For GeO2 (rutile), I searched for the strain along [100] under uniaxial stress that gives a band gap of 3.517 eV within 0.002 eV, using calculations with HSE06+D3(BJ) in VASP 6.6.1. Before these calculations, I had relaxed the crystal structures with PBEsol. Only -2, -1, 0, +1 and +2 % could be used as settings in my runs.

I began with a run at 0 %, which gave 3.535 eV. The value was above the target, but with only one run I did not know in which direction to change the setting. I therefore tried -2 % next and got 3.630 eV. Since the value moved away from the target, I turned around and tried +2 %, which gave 3.510 eV. Between 0 % and +2 % the result passes the target, so I ran +1 % next. This gave 3.516 eV. That is close enough to the target of 3.517 eV, and the search ended after four runs. From an interpolation between the runs, 3.517 eV itself would be reached at about +0.95 %.